# Matching the volume per atom of ZrZnCu2Se4 (I-42m) to a goal through the share of Cu replaced by Ag

We want to find the share of Cu replaced by Ag at which ZrZnCu2Se4 (I-42m) has a volume per atom of 22.523 Å³, give or take 0.100 Å³. To find it, we run PBEsol calculations in VASP. The available settings are limited to 0, 25, 50, 75 and 100 %.

The first calculation is done at 50 %. It comes out at 23.927 Å³. Too high so far. To see which way the value moves, we make a second run at 25 %, which gives 22.898 Å³.

The step was in the right direction, so we keep going and run at 0 %. The result is 22.557 Å³. This lies within the tolerance around the target of 22.523 Å³, and the search stops after three runs.